For AlInTe2S (sheet), the share of Te replaced by I is varied until the film height comes within 0.04 Å of 6.98 Å, with each setting calculated in UPET at the PET-OMat-S level. The available settings are limited to 0, 7.14, 12.5 and 25 %, and no runs are possible at other values.

The initial setting is 12.5 %, for which the calculation gives 7.05 Å. As the value exceeds the target and the direction of change is not yet known, a further run at 25 % is carried out. It yields 7.08 Å. The value moved away from the target. The setting is therefore changed in the opposite direction, to 0 %, where 6.81 Å is obtained. Since the results at 0 % and 12.5 % bracket the target, a run at 7.14 % is carried out next and yields 6.86 Å. Neither 7.14 % nor 12.5 % gives a result within the tolerance, although the target of 6.98 Å lies between their results and no setting exists between them. The nearest result is 7.05 Å, obtained for 12.5 %. By straight-line interpolation, the target would be reached at about 10.5 %.